Using VASP with MVS, we screen 9 crystals of two elements one by one for a minimum direct gap of 1.64 eV within 0.09 eV. All crystal structures had been relaxed with r2SCAN+rVV10 prior to these calculations.

Known values of mean atomic mass for all candidates are given below.

\begin{tabular}{lrr}
\hline
candidate & structure & mean atomic mass (u) \\
\hline
MoO3 & P2\_1/m & 36.0 \\
MoO3 & Cmcm & 36.0 \\
GeH4 & P2\_12\_12\_1 & 15.3 \\
WS2 & P6\_3/mmc & 82.7 \\
PbS2 & P6\_3mc & 90.4 \\
ZrS2 & P6\_3mc & 51.8 \\
TiS2 & P6\_3mc & 37.3 \\
GeH4 & C2/c & 15.3 \\
WTe2 & P6\_3/mmc & 146.3 \\
\hline
\end{tabular}

For crystals of two elements, earlier results link a higher mean atomic mass mostly to a smaller minimum direct gap. This guides the selection. WTe2 is tried first, with a minimum direct gap of 1.12 eV. To raise the result, the next candidate has a lower mean atomic mass: PbS2 at 90.4 u, yielding 1.14 eV. This is too low, so a crystal with a lower mean atomic mass follows: ZrS2 (51.8 u), giving 2.01 eV. Linear estimation suggests a mean atomic mass of about 68.2 u. Among those left, WS2 (82.7 u) is closest, with a result of 1.92 eV. The search ends without a match. The results so far and the guiding rule place the wanted mean atomic mass between 82.7 u and 90.4 u, but no untried candidate falls in this interval. The closest result is that of WS2, at 1.92 eV.